Problem: from 12 crystals of space group P4/mmm, find a crystal with a mean nearest-neighbour distance of 2.584 Å (tolerance 0.030 Å). The mean nearest-neighbour distance is computed with MACE-MPA-0 in MACE for one candidate at a time.

The mean atomic mass of each candidate is known beforehand. The values are:

| candidate | mean atomic mass (u) |
|---|---|
| Sr2NbGaO6 | 43.39 |
| Zr3HfSe8 | 90.33 |
| CoNi2PtRu4 | 96.96 |
| Ni6SiGe | 56.61 |
| BaSrTaSnO6 | 62.06 |
| Zn2TeS | 72.60 |
| La2AlGaSe6 | 84.84 |
| Hf2VRu | 127.25 |
| MgCuO2 | 29.96 |
| TiAl2Bi3O9 | 58.18 |
| ZrHfPb2O6 | 78.01 |
| CdHg3Te2S2 | 129.19 |

For crystals of space group P4/mmm, earlier results indicate that a higher mean atomic mass mostly goes with a larger mean nearest-neighbour distance. The search uses this relation.

1. The search begins with BaSrTaSnO6, and the result is 2.205 Å.
2. The result is below the target. The next candidate should have a higher mean atomic mass, and CoNi2PtRu4 (mean atomic mass 96.96 u) gives 2.600 Å.

This matches the target of 2.584 Å within the tolerance. The crystal sought has been found.